Calculations with LDA, carried out in VASP 6.6.1 for one candidate after another, are used to find which of 9 crystals of three elements has a refractive index of 3.210 within 0.060. As a starting point, the band gap of each candidate is taken from earlier calculations and shown in the table.

| candidate | structure | band gap (eV) |
|---|---|---|
| CsHF2 | I4/mcm | 6.42 |
| ScAlO3 | R-3c | 3.97 |
| Sr3P2O8 | R-3m | 5.73 |
| HfGeO4 | Cmmm | 1.63 |
| Ag3AuS2 | R32 | 0.92 |
| Hf5SiN8 | I-4 | 1.75 |
| CsK3Cl4 | Im-3m | 4.85 |
| ScTaO4 | P-4m2 | 2.42 |
| Th2TeN2 | I4/mmm | 1.46 |

Previous results for crystals of three elements indicate that a larger band gap mostly comes with a lower refractive index. Candidates are chosen with this in mind. We begin with CsK3Cl4, which gives 1.705. Since the value falls short of the target, the search moves to Ag3AuS2, whose band gap of 0.92 eV is smaller. Its result is 3.171. With this result inside the tolerance, the search among the crystals stops here.